We look for the biaxial strain in the (001) plane that brings the minimum direct gap of CaF2 (fluorite) to 7.20 eV, with a tolerance of 0.01 eV. Each run uses PBE in VASP. Only the settings -1, -0.5, 0, +0.5 and +1 % are available for runs.

You start at +0.5 % and obtain 7.28 eV. This lies too high. To learn which way the value moves, a second run at -0.5 % follows, giving 7.39 eV. The last two runs, joined by a straight line, suggest about +1.23 %. The closest available choice is +1 %, and it yields 7.20 eV. With this result the search is complete.

All runs from the steps above appear in the next table, in the order in which they were made.

\begin{tabular}{lr}
\hline
strain (\%) & minimum direct gap (eV) \\
\hline
0.5 & 7.28 \\
-0.5 & 7.39 \\
1 & 7.20 \\
\hline
\end{tabular}